We look for the biaxial strain in the (001) plane that brings the minimum direct gap of MgZnSi2N4 (Pc) to 3.699 eV within 0.020 eV, calculating with PBE in VASP. We can perform runs at -1, 0, +1 and +2 %, but at no other settings.

The first run, at 0 %, gives 3.866 eV. This is too high. One run does not show which way to move, so a second run is made at +1 %. It gives 3.702 eV. That is within the tolerance, and no further run is needed.